The task: find the biaxial strain in the (010) plane that gives RuSbAs (Pmn2_1) a mean nearest-neighbour distance of 2.5443 Å, within 0.0009 Å. We use PBE in VASP 6.6.1. Only the settings -2, -1, 0, +1 and +2 % are available for a run, and the search stays within them.

Starting at 0 %, we find 2.5350 Å.

So far the value is too low. We know that stretching a crystal usually moves its atoms apart. This points to +2 % as the next setting, and it yields 2.5440 Å. The result falls within the tolerance, which completes the search.